Finding the biaxial strain in the (0001) plane that gives Ni3TeO6 (R3) the wanted mean nearest-neighbour distance

We look for the biaxial strain in the (0001) plane that brings the mean nearest-neighbour distance of Ni3TeO6 (R3) to 1.9782 Å, to within 0.0010 Å, calculating with PBEsol in VASP. Only the settings -3, -2, -1 and 0 % were available for the calculations.

We start at 0 %, which gives 1.9872 Å. The value so far is too high. Since stretching a crystal usually moves its atoms apart, the next setting should lie on the side that corrects this, so we try -2 %, which gives 1.9703 Å.

Going by a straight line through the last two runs, the target lies at about -1.1 %. So the next run is at -1 %, the nearest possible setting, which gives 1.9784 Å. The result is within the tolerance, so the search is complete after three runs in total.